## Looking through crystals that contain gallium for a target bulk modulus

Using PBE+D4 in CP2K 2026.2, we search 11 crystals that contain gallium for one with a bulk modulus of 28 GPa, allowing a deviation of 3 GPa. Candidates are calculated one at a time. The volume per atom of each candidate is known from earlier calculations and is listed below.

| candidate | structure | volume per atom (Å³) |
|---|---|---|
| AlGaSbAs | R3m | 26.1 |
| GaBP2 | R3m | 15.6 |
| AlGaTeSe | P3m1 | 27.3 |
| Al3GaSb3P | Amm2 | 26.6 |
| AlGa2As2N | I-4m2 | 18.6 |
| GaInS2 | P-6m2 | 23.5 |
| GaSb | zinc blende | 28.9 |
| GaP | rock salt | 16.6 |
| GaP | NiAs type | 16.7 |
| GaInTeSe | R3m | 29.5 |
| Al2GaAs3 | P3m1 | 22.9 |

Among crystals that contain gallium, earlier results suggest that the bulk modulus is mostly lower when the volume per atom is larger. The search makes use of this trend. The first candidate is Al3GaSb3P, with a bulk modulus of 60 GPa. Too high. The next choice is GaInTeSe, with a larger volume per atom of 29.5 Å³, and it yields 30 GPa. This result meets the tolerance, so this crystal is the one we wanted.